Goal: find which of 11 crystals that contain boron has an estimated Vickers hardness of 5.39 GPa, within 1.00 GPa. The estimated Vickers hardness is calculated for one candidate at a time with PET-OMAD-S in UPET. Each candidate and its formation energy, computed earlier:

```json
[
  {"candidate": "B3SbAsP", "structure": "Imm2", "formation energy (eV/atom)": 0.045},
  {"candidate": "Al3BP4", "structure": "P-43m", "formation energy (eV/atom)": -0.386},
  {"candidate": "InBP2", "structure": "R3m", "formation energy (eV/atom)": 0.125},
  {"candidate": "In3BP4", "structure": "P-43m", "formation energy (eV/atom)": -0.079},
  {"candidate": "Ga3In4BSb8", "structure": "P3m1", "formation energy (eV/atom)": 0.046},
  {"candidate": "Ga3BP4", "structure": "P-43m", "formation energy (eV/atom)": -0.290},
  {"candidate": "B2PN", "structure": "P-4m2", "formation energy (eV/atom)": -0.382},
  {"candidate": "GaBN2", "structure": "P-4m2", "formation energy (eV/atom)": -0.665},
  {"candidate": "AlB2N3", "structure": "Cmc2_1", "formation energy (eV/atom)": -1.258},
  {"candidate": "Al5B2P7", "structure": "R3m", "formation energy (eV/atom)": -0.314},
  {"candidate": "B4PN3", "structure": "Cm", "formation energy (eV/atom)": -0.668}
]
```

In crystals that contain boron, formation energy is a useful guide, since earlier results mostly pair a higher formation energy with a lower estimated Vickers hardness.

A first calculation for AlB2N3 gives 30.37 GPa. The value lies above the target. A higher formation energy is called for, and Al3BP4, at -0.386 eV/atom, gives 7.75 GPa. The last two results give a linear estimate of about -0.295 eV/atom for the formation energy. Among the remaining crystals Ga3BP4 is closest, at -0.290 eV/atom. It gives 7.99 GPa. Contrary to the rule of thumb, Ga3BP4 moved away from the target, so the formation energy is not all that matters. The search continues. Since the value is too high, In3BP4 is tried next for its higher formation energy of -0.079 eV/atom. It gives 5.96 GPa. That matches the target of 5.39 GPa within the tolerance. Search done after four runs.